# A worked search: matching a target elastic constant C33 among crystals of space group P4mm

Our question: among 9 crystals of space group P4mm, which one has an elastic constant C33 of 437.9 GPa, to within 20.0 GPa? Each candidate is calculated separately with PET-OMat-S in UPET.

Before we start, it helps to look at the mean nearest-neighbour distance of each candidate, which is known from earlier calculations.

```
candidate	mean nearest-neighbour distance (Å)
Na2Al2SiPb	2.846
BaIn2Si2	2.893
Al3NiCuPt	2.571
Hf2CrWN2	2.169
TiZnNiCu	2.538
Nb2W2CN	2.141
Co3Au5	2.652
MnFe2Co	2.451
Al7Co2Cu3Ru2	2.534
```

When we look at earlier results for crystals of space group P4mm, a larger mean nearest-neighbour distance tends to go with a lower elastic constant C33. That gives us a sensible way to choose.

1. We start with BaIn2Si2. The calculation gives 49.1 GPa.
2. The result is below the target. Following the rule of thumb, we move to a smaller mean nearest-neighbour distance and choose Hf2CrWN2 (2.169 Å), which gives 427.5 GPa.

This crystal matches the target closely enough, and the search is complete.